### Finding the biaxial strain in the (100) plane that gives AuPdSn6Bi2 (P2) the wanted in-plane stress

At which biaxial strain in the (100) plane does the in-plane stress of AuPdSn6Bi2 (P2) reach 1.817 GPa, within 0.200 GPa? To answer this, we ran PBEsol calculations in VASP. We only have calculations at -2.4, -1.2, +1.2 and +2.4 %, so those are the settings to choose from.

At -2.4 %, the first result is -1.826 GPa. The value so far is too low. Since more stretching needs more tensile stress, the next setting to try is -1.2 %, which gives -0.944 GPa. A linear estimate from the last two runs points to about +2.6 %. We use +2.4 %, the closest setting available, and get 1.818 GPa. It is within the tolerance, so the search is done after three runs.